Let me now determine at which biaxial strain in the (10-10) plane the volume per atom of Cd5SeS4 (R3m) equals 25.10 Å³ to within 0.04 Å³. I calculate it with PBEsol, running VASP 6.6.1. Keep in mind that the only settings I am able to compute are -1.6, -0.8, 0, +0.8 and +1.6 %.

I begin at 0 %, which gives 25.46 Å³. So far the result is too high, and I know that stretching a crystal usually gives it more volume. That points me to -0.8 %. It gives 25.28 Å³.

Drawing a straight line through the last two results, I expect the target near -1.60 %. I take the closest available setting, -1.6 %, and get 25.09 Å³. The result lies within the tolerance of the target, so I am done after three runs.